Among 12 crystals that contain titanium, one with a mean nearest-neighbour distance of 2.0468 Å, within 0.0200 Å, is sought. Calculations use PBE+U in Quantum ESPRESSO 7.5, one candidate per run. Known mean atomic mass for all candidates:

| candidate | structure | mean atomic mass (u) |
|---|---|---|
| Sc2TiSiO7 | Cm | 25 |
| SrTi2PbO6 | P4mm | 49 |
| HfTiGe2O8 | I-4m2 | 42 |
| Ba2ZrTiO6 | Fm-3m | 51 |
| ZrTiPb2O6 | I4/m | 65 |
| BaTiO3 | cubic perovskite | 47 |
| TiC2O6 | C222 | 19 |
| SrTiO3 | P4mm | 37 |
| SrTi2PbO6 | Fm-3m | 49 |
| Ti2GePbO6 | I4mm | 47 |
| Ti2Pb2SO5 | Amm2 | 62 |
| CaTi2PbO6 | I4mm | 44 |

Within crystals that contain titanium, earlier results link a higher mean atomic mass to a larger mean nearest-neighbour distance in most cases. The selection relies on this. Starting with ZrTiPb2O6, the calculated mean nearest-neighbour distance is 2.1397 Å. To bring the value down, a crystal with a lower mean atomic mass is taken: Ti2Pb2SO5, at 62 u. Its result is 2.0575 Å. This crystal meets the target of 2.0468 Å within tolerance. The search ends after two runs.